# Searching among crystals that contain hafnium for a target minimum direct gap

The question here is which of 13 crystals that contain hafnium has a minimum direct gap of 3.7 eV, within 0.2 eV. The minimum direct gap is calculated for one candidate at a time with SCAN+rVV10 in VASP. Listed in the following table is the mean nearest-neighbour distance of each candidate, as obtained in earlier calculations.

<table>
<tr><th>candidate</th><th>mean nearest-neighbour distance (Å)</th></tr>
<tr><td>CaHfN2 (I4_1/amd)</td><td>2.20</td></tr>
<tr><td>HfCdO3 (R-3)</td><td>2.06</td></tr>
<tr><td>HfSiO4 (I4_1/amd)</td><td>1.70</td></tr>
<tr><td>HfO2 (P4_2/nmc)</td><td>2.04</td></tr>
<tr><td>MgHfN2 (I4_1/amd)</td><td>2.18</td></tr>
<tr><td>Hf2CN4 (P-3m1)</td><td>1.70</td></tr>
<tr><td>SrHfO3 (I4/mcm)</td><td>2.17</td></tr>
<tr><td>HfSe2 (R-3m)</td><td>2.66</td></tr>
<tr><td>Li2HfF6 (P-31m)</td><td>1.98</td></tr>
<tr><td>HfCdN2 (P3m1)</td><td>2.17</td></tr>
<tr><td>MgHfO3 (R-3)</td><td>2.01</td></tr>
<tr><td>HfZnN2 (P3m1)</td><td>2.02</td></tr>
<tr><td>HfO2 (Pca2_1)</td><td>2.04</td></tr>
</table>

For crystals that contain hafnium, earlier results indicate that a larger mean nearest-neighbour distance usually comes with a smaller minimum direct gap. The search uses this as a guide.

For MgHfN2, the first candidate, the minimum direct gap comes out as 1.1 eV. Too low a result points to a smaller mean nearest-neighbour distance, and Li2HfF6, at 1.98 Å, is calculated next, yielding 8.4 eV. Drawing a straight line through the last two results places the target near a mean nearest-neighbour distance of 2.11 Å. The closest remaining candidate is HfCdO3, with 2.06 Å, which yields 3.7 eV. With this result inside the tolerance, the search among crystals ends after three runs.